There are 12 crystals that contain caesium to choose from. We want one whose Debye temperature is 156 K, to within 5 K. The Debye temperature is calculated for each candidate in turn, with SevenNet at the SevenNet-l3i5 level. We already have mean nearest-neighbour distances for all candidates from earlier calculations. They are listed below.

| candidate | mean nearest-neighbour distance (Å) |
|---|---|
| Cs4KF5 (C2/m) | 2.91 |
| CsKSiF6 (F-43m) | 2.03 |
| CsLiMoO4 (F-43m) | 2.06 |
| Cs2TaCl6 (Fm-3m) | 2.73 |
| Cs4NbGaBr12 (R-3m) | 2.82 |
| Cs2MoCl6 (Fm-3m) | 2.70 |
| Cs2TaNbO6 (Pmm2) | 2.14 |
| CsLiCrO4 (F-43m) | 1.96 |
| Cs2CuPBr6 (P4/mmm) | 2.84 |
| Cs2HgPbF6 (P4/mmm) | 2.54 |
| CsLiWO4 (F-43m) | 2.08 |
| Cs2HgPBr6 (P4/mmm) | 2.93 |

Earlier results for crystals that contain caesium show a trend. Those with a larger mean nearest-neighbour distance mostly have a lower Debye temperature. We use this to guide the choice.

Candidate 1 is CsLiWO4. It gives 196 K. Since the value is too high, we look for a larger mean nearest-neighbour distance. Cs2HgPbF6 has 2.54 Å. It gives 200 K. Cs2HgPbF6 went the wrong way. The mean nearest-neighbour distance alone does not decide the outcome. Since the value is too high, we look for a larger mean nearest-neighbour distance. Cs2CuPBr6 has 2.84 Å. It gives 185 K. The result is above the target. The next candidate should have a larger mean nearest-neighbour distance. We take Cs2HgPBr6, whose mean nearest-neighbour distance is 2.93 Å, and get 158 K. This crystal matches the target within the tolerance. The search is done.